# Setting the minimum direct gap of MgF2 (rutile) through the biaxial strain in the (001) plane

At what biaxial strain in the (001) plane does the minimum direct gap of MgF2 (rutile) come to 6.81 eV, within 0.01 eV? The runs below, done with PBE+D3 in Quantum ESPRESSO 7.5, answer this. I should mention that the geometries were relaxed with PBE before these calculations were done. Keep in mind that we can run it at -1.6, -0.8, 0, +0.8 and +1.6 %, and at no other setting.

The first setting tried was 0 %, and it gave 6.87 eV. That is too high, and from one run alone it isn't clear which way to go, so the second run was at +1.6 %. It gave 6.76 eV. The linear estimate from the two latest runs is about +0.87 %. At +0.8 %, the nearest setting available, the result was 6.82 eV. That meets the target within the tolerance, so there was no need to go further. In all, the search used three runs.